We look for a crystal with a band gap of 0.41 eV, give or take 0.03 eV, among 11 crystals that contain tellurium. The calculations use LDA in Elk and are done for one candidate at a time. A relaxation with PBE preceded these calculations and provided the crystal structures. The table below lists the candidates with their mean atomic mass, which is already known.

| candidate | mean atomic mass (u) |
|---|---|
| MgSnTe2 (P4/mmm) | 99.6 |
| Pb4TeSe3 (Pm-3m) | 149.2 |
| Rb2TeCl6 (Fm-3m) | 56.8 |
| NaAuTe (P6_3/mmc) | 115.9 |
| InTe (rock salt) | 121.2 |
| ZnCdTe2 (P3m1) | 108.2 |
| GeTe (rock salt) | 100.1 |
| MgHgTeSe (Pmm2) | 107.9 |
| HgZnTe2 (P3m1) | 130.3 |
| CuSbTeSe (P3m1) | 98.0 |
| ZnTe (zinc blende) | 96.5 |

For crystals that contain tellurium, earlier results suggest that the band gap tends to be smaller when the mean atomic mass is higher. We let this guide the search.

Starting with ZnTe, we find a band gap of 0.84 eV. This is too high, so we turn to a crystal with a higher mean atomic mass: ZnCdTe2, with 108.2 u. It gives 0.39 eV. The result fits the target of 0.41 eV, so this is the crystal we wanted. In all, the search took two runs.